### Setting the phonon-limited electron mobility at 300 K normal to the strained plane of SrMg2N2 (P-3m1) by adjusting the biaxial strain in the (0001) plane

At which biaxial strain in the (0001) plane does SrMg2N2 (P-3m1) attain a phonon-limited electron mobility at 300 K normal to the strained plane of 217.5 cm²/(V s) within 8.0 cm²/(V s)? I address this question with PBEsol in Quantum ESPRESSO. The mobility also draws on other calculations: HSE06 bands from VASP, and GGA electron–phonon couplings from Quantum ESPRESSO. Calculations were feasible at -0.8, 0, +0.8 and +1.6 % and at no other setting.

A first calculation at +0.8 % results in 354.2 cm²/(V s). The value lies above the target. With only one point I cannot tell the direction, so I try +1.6 % next and obtain 365.0 cm²/(V s). As the last step moved away from the target, the next run is at 0 %, on the other side. The result is 324.7 cm²/(V s). The last step went in the right direction but not far enough, so I continue to -0.8 %. This gives 214.7 cm²/(V s). This matches the target of 217.5 cm²/(V s) within the tolerance, so I stopped the search after four runs.

The following table collects these runs in the order I made them.

```
strain (%),phonon-limited electron mobility at 300 K normal to the strained plane (cm²/(V s))
0.8,354.2
1.6,365.0
0,324.7
-0.8,214.7
```